Candidates: 16 crystals that contain arsenic. Wanted: a formation energy of −0.1377 eV/atom, tolerance 0.0200 eV/atom. The formation energy is computed candidate by candidate with PBE in Quantum ESPRESSO.

The mean atomic mass is already known for every candidate:

| candidate | structure | mean atomic mass (u) |
|---|---|---|
| Ga3InSb3As | R3m | 96 |
| Ga5As2P3 | R3m | 59 |
| Ga3InAs3N | Pmm2 | 70 |
| Ga6InSb4As3 | R3m | 89 |
| BaPd2As2 | I4/mmm | 100 |
| Ga7Sb5As2 | R3m | 89 |
| Al3Ga3As2N4 | Cm | 41 |
| AlGaIn4As2P4 | Cm | 69 |
| Ga4In2As5P | Pm | 76 |
| GaAuAsP | R3m | 93 |
| AlGa2InAs4 | R3m | 73 |
| TiCuAs | P6_3/mmc | 62 |
| AlIn4As5 | I-4 | 86 |
| In8Sb5As3 | Pm | 110 |
| Ga2In3As3P2 | R3m | 77 |
| RbLaMn4As4 | C2/m | 74 |

Earlier results for crystals that contain arsenic show a trend. Those with a higher mean atomic mass mostly have a higher formation energy. This guides the choice of the next candidate. Candidate 1 is Al3Ga3As2N4. The calculated formation energy is −0.4255 eV/atom. The value is too low, so the search moves to a higher mean atomic mass. Ga3InAs3N has 70 u, and its result is −0.1993 eV/atom. By a straight line through the last two points, the target lies at a mean atomic mass of about 78 u. The next pick is Ga2In3As3P2 (77 u), which gives −0.2565 eV/atom. The result for Ga2In3As3P2 moved away from the target, against the rule of thumb. The mean atomic mass is not all that counts. The search goes on. Since the value lies below the target, we choose a higher mean atomic mass and calculate Ga6InSb4As3 (89 u), which gives −0.1836 eV/atom. Linear estimate from the last two results: mean atomic mass of about 97 u. Nearest remaining candidate: Ga3InSb3As, 96 u. Result: −0.1647 eV/atom. The two latest results on a straight line point to a mean atomic mass near 106 u. Of the remaining crystals, In8Sb5As3 is closest, with 110 u. It gives −0.1441 eV/atom. Target met by In8Sb5As3: −0.1441 eV/atom. Runs made: six runs.